Setting the maximum zone-centre phonon frequency without LO shift of MgAg (CsCl type) through the pressure

Here is the question. At which pressure does the maximum zone-centre phonon frequency without LO shift of MgAg (CsCl type) reach 255.58 cm⁻¹, within 3.00 cm⁻¹? We answer it with PBE+D4 calculations in VASP. There are runs at 0, 5, 10 and 15 GPa. Those are the only settings we can use.

The first run is at 0 GPa. It gives 208.80 cm⁻¹. At the extreme setting used first, the computed value is too low. The remaining settings lie on a single side, and 10 GPa is taken next. It gives 254.49 cm⁻¹. That is close enough to the target. The search took two runs.